We look for the biaxial strain in the (001) plane at which TiSi3C4 (P-4m2) has an in-plane stress of -7.83 GPa, within 0.80 GPa, using r2SCAN in GPAW. Only the settings -2, -1, +1 and +2 % are available for runs.

The search begins with a run at +1 %, which gives 3.71 GPa.

Our value is too high. It is known that more stretching needs more tensile stress. Following that, we try -2 % and obtain -8.24 GPa. This result is close enough to -7.83 GPa, so we stop here.